The strain along [0001] under uniaxial stress at which HfB2 (P6/mmm) reaches a given volume per atom

This part of the data set asks at which strain along [0001] under uniaxial stress the volume per atom of HfB2 (P6/mmm) reaches 10.01 Å³, within 0.01 Å³. The answer comes from calculations with TPSS in VASP. The settings covered by the runs are 0, +1, +2 and +3 %. No other settings can be checked with this data.

The first run, at 0 %, gives 9.82 Å³.
The value so far is too low. Since stretching a crystal usually gives it more volume, the next run uses +2 %, which gives 9.95 Å³.
A linear estimate from the last two runs gives about +2.9 %. The next run is therefore at +3 %, the nearest available setting, and the result is 10.01 Å³.
That lies close enough to the target of 10.01 Å³, so no further runs are needed.

The runs described above are summarised in the table below, in the order in which they were performed.

| strain (%) | volume per atom (Å³) |
|---|---|
| 0 | 9.82 |
| 2 | 9.95 |
| 3 | 10.01 |